**Finding the shear strain between [110] and [001] that gives Mo (bcc) a target mean nearest-neighbour distance**

This search looks for the shear strain between [110] and [001] that brings the mean nearest-neighbour distance of Mo (bcc) to 2.694 Å within 0.003 Å, using UPET 0.3.1 with PET-OMAD-S. The settings available for a run are 0, +1.5, +3 and +4.5 %, and nothing in between.

We start at 0 % and get 2.711 Å.

With the first run at the end of the range already too high, every remaining candidate lies on one side. The workflow picks +1.5 % and obtains 2.692 Å. That is close enough to 2.694 Å, and the search ends after two runs.